BN (P6_3/mmc): control of the minimum direct gap by variation of the biaxial strain in the plane normal to [001]

The aim is to identify the biaxial strain in the plane normal to [001] for which the minimum direct gap of BN (P6_3/mmc) equals 4.40 eV to within 0.01 eV. This is addressed by calculations with the unnamed code at the PBE+D3(BJ) level. The set of settings for which runs are possible is limited to 0, +0.6, +1.2 and +3 %.

The first calculation, at 0 %, gives 4.64 eV. Since the value at the extreme setting used first was too high, the search was continued on the only remaining side, with +0.6 %. A value of 4.59 eV was obtained. The last two runs define a straight line that meets the target near +2.88 %. The closest setting that can be used is +3 %, which gives 4.41 eV. Since the deviation from 4.40 eV is within the tolerance, this setting was accepted and the search was terminated after three runs.

A complete list of the runs, arranged in the sequence in which they were carried out, is given in the table below.

```
strain (%),minimum direct gap (eV)
0,4.64
0.6,4.59
3,4.41
```